The aim was to find, among 11 crystals that contain hafnium, one whose formation energy is −1.60 eV/atom to within 0.09 eV/atom. I used PBE in GPAW and calculated one candidate at a time.

I start from the volumes per atom obtained in earlier calculations, which the table below gives for each candidate.

```json
[
  {"candidate": "Hf2H4SeS", "structure": "P4/mmm", "volume per atom (Å³)": 19.43},
  {"candidate": "ZrHfTa2Si4", "structure": "Pmm2", "volume per atom (Å³)": 17.10},
  {"candidate": "Hf2SiGe", "structure": "Pmmm", "volume per atom (Å³)": 18.47},
  {"candidate": "Hf2Si2Ge3C", "structure": "Fmm2", "volume per atom (Å³)": 18.94},
  {"candidate": "Mg2HfGeO6", "structure": "R3", "volume per atom (Å³)": 10.92},
  {"candidate": "HfNi2Si2", "structure": "I4/mmm", "volume per atom (Å³)": 13.70},
  {"candidate": "ZrHfNbN3", "structure": "P3m1", "volume per atom (Å³)": 11.50},
  {"candidate": "HfVC", "structure": "Pnma", "volume per atom (Å³)": 14.06},
  {"candidate": "SrCaHfTiO6", "structure": "F-43m", "volume per atom (Å³)": 13.05},
  {"candidate": "HfTiTaN3", "structure": "P3m1", "volume per atom (Å³)": 10.74},
  {"candidate": "Zr3Hf3N8", "structure": "Imm2", "volume per atom (Å³)": 13.54}
]
```

For crystals that contain hafnium, earlier results indicate that a larger volume per atom mostly goes with a higher formation energy, and I chose the candidates with this in mind. I started with ZrHfTa2Si4, which gives −0.33 eV/atom. Since the result is too high, the next candidate has a smaller volume per atom. I chose Zr3Hf3N8 (13.54 Å³), which gives −1.55 eV/atom. This crystal is the one I was looking for.